Protocol: finding a chosen effective hole mass within a set of crystals of three elements

Target: an effective hole mass of 0.86 mₑ, within 0.07 mₑ, among 10 crystals of three elements. Method: r2SCAN in VASP, one candidate per run. The following values of minimum direct gap come from earlier calculations on the candidates.

| candidate | minimum direct gap (eV) |
|---|---|
| TiRuTe (half-Heusler) | 1.64 |
| Al2SiO5 (P-1) | 6.75 |
| GaAl3As4 (P-43m) | 1.68 |
| NaBeBi (P6_3/mmc) | 1.24 |
| TiSiO4 (P-3m1) | 3.73 |
| Ga8As5P3 (P2) | 1.44 |
| HfTiO4 (P2_12_12) | 3.14 |
| NaPt2S3 (R-3m) | 1.21 |
| RbHO (Cmcm) | 3.87 |
| In3As2P (Cmc2_1) | 0.45 |

A guide for the search comes from earlier results for crystals of three elements. Within this group, a larger minimum direct gap mostly goes with a larger effective hole mass.

The first run is for RbHO and gives 2.01 mₑ. Since the value is too high, the next crystal should have a smaller minimum direct gap. The choice is NaPt2S3, at 1.21 eV, and it yields 1.16 mₑ. Because the last result exceeds the target, In3As2P is taken next for its smaller minimum direct gap of 0.45 eV. Its result is 0.10 mₑ. The search ends here without a match. From the results so far and the rule that guided the search, the wanted crystal should have a minimum direct gap between 0.45 eV and 1.21 eV, but none of the untried candidates falls in that range. The closest result was that of NaPt2S3, with 1.16 mₑ.